## Target mean nearest-neighbour distance of VGeSnC (R3m) by varying the pressure

We searched for the pressure that brings the mean nearest-neighbour distance of VGeSnC (R3m) to 2.1503 Å within 0.0020 Å, using LDA in SIESTA. Runs are available only at 0, 2, 4 and 8 GPa.

A first calculation at 0 GPa yields 2.1636 Å. The value so far is too high. Since pressure usually brings the atoms closer together, the next setting is 4 GPa, which gives 2.1404 Å. From a straight line through the last two runs, the estimate is 2.3 GPa. The run at 2 GPa, nearest to it, gives 2.1514 Å. That matches 2.1503 Å within tolerance, so the search stops here, after three runs.